# Finding a chosen elastic constant C44 among crystals of space group I-4m2 that contain phosphorus

The target is an elastic constant C44 of 34.28 GPa, within 1.00 GPa. There are 11 crystals of space group I-4m2 that contain phosphorus to choose from. Candidates are calculated one by one, using MACE-MPA-0 in MACE 0.3.16.

Each candidate's mean nearest-neighbour distance comes from an earlier calculation. The table gathers these values.

| candidate | mean nearest-neighbour distance (Å) |
|---|---|
| Al3Ga4As6P | 2.459 |
| In5As4P | 2.655 |
| In3SbP2 | 2.645 |
| In3AsP2 | 2.605 |
| GaIn4As4P | 2.608 |
| GaIn2Sb2P | 2.652 |
| GaIn2AsP2 | 2.522 |
| CaLiNiP2 | 2.473 |
| ZnNiPCl | 2.364 |
| AlIn2P3 | 2.493 |
| AlB2PN2 | 1.752 |

Among crystals of space group I-4m2 that contain phosphorus, a larger mean nearest-neighbour distance mostly goes with a lower elastic constant C44. Earlier results show this. We use it to pick the next candidate. First comes GaIn2AsP2. Its result is 38.59 GPa. Too high. The next candidate needs a larger mean nearest-neighbour distance. That is In3AsP2, at 2.605 Å. Its result is 35.62 GPa. The last two results define a straight line. That line meets the target at a mean nearest-neighbour distance near 2.642 Å. So In3SbP2 is next, at 2.645 Å. It yields 30.06 GPa. The result is below the target. A crystal with a smaller mean nearest-neighbour distance is needed. GaIn4As4P has a mean nearest-neighbour distance of 2.608 Å, and it gives 34.38 GPa. That is close enough to 34.28 GPa. So this crystal is the answer. It took four runs.